### How to tune the uniaxial stress of Ga3AlN4 (P-43m) through the strain along [111] under uniaxial stress

For Ga3AlN4 (P-43m), we want to find the strain along [111] under uniaxial stress at which the uniaxial stress comes to -2.0 GPa, within 0.4 GPa. We answer this with calculations using rSCAN in GPAW 26.7.0. It helps to know from the start that runs are possible only at -1, -0.5, +0.5 and +1 % and at no setting in between.

The search starts at -1 %, where the result is -4.0 GPa.

Let us use what we know from physics. The current value is too low, and more stretching needs more tensile stress. That points us toward +0.5 %, and the calculation gives 2.0 GPa.

The last two runs define a straight line, and that line reaches the target near -0.50 %. The closest setting on offer is -0.5 %. It gives -2.0 GPa.

That result lies within the tolerance, and we can stop here. The search took three runs.